Determination of the biaxial strain in the (10-10) plane that sets the minimum direct gap of AlN (wurtzite)

The aim is to find the biaxial strain in the (10-10) plane at which AlN (wurtzite) has a minimum direct gap of 4.17 eV, within 0.01 eV. The minimum direct gap is calculated with PBE+D4 in VASP. Runs are possible only at the following settings: -0.5, 0, +0.5 and +1 %.

Run 1 is made at 0 %. Result: 4.25 eV. This is above the target. One run does not show which direction lowers the value, so a second run is made at +1 %. It gives 4.17 eV. The value is within the tolerance. The search ends.